The task is to find, among 12 crystals that contain selenium, a crystal with a volume per atom of 18.886 Å³, to within 0.400 Å³. Each candidate is calculated separately with LDA in SIESTA.

For guidance we use the mean atomic mass, which is known for all candidates:

```
candidate    structure  mean atomic mass (u)
AlInSe3            R32                    76
TiSeS           P2_1/m                    53
Mg7PbTe2Se6       Amm2                    69
MoSnSe2S2        P-6m2                    73
NbMoSe2S2         P3m1                    68
NbBiSe4         Pmn2_1                   103
Pb3TeSe2          C2/c                   151
ZrHfSe4          P-4m2                    98
Zn2SeS              Cm                    60
Pb4Te2SeS       P4/mmm                   149
ZrSe2         P4_2/nmc                    83
NaCuSe          P4/nmm                    55
```

The search is guided by earlier results for crystals that contain selenium: where the mean atomic mass is higher, the volume per atom is mostly larger too.

1. The first candidate is Zn2SeS. Its volume per atom comes out as 20.562 Å³.
2. We need a lower value and therefore a lower mean atomic mass. The next candidate, TiSeS (53 u), yields 18.805 Å³.

This crystal is the one that was looked for, and the search ends.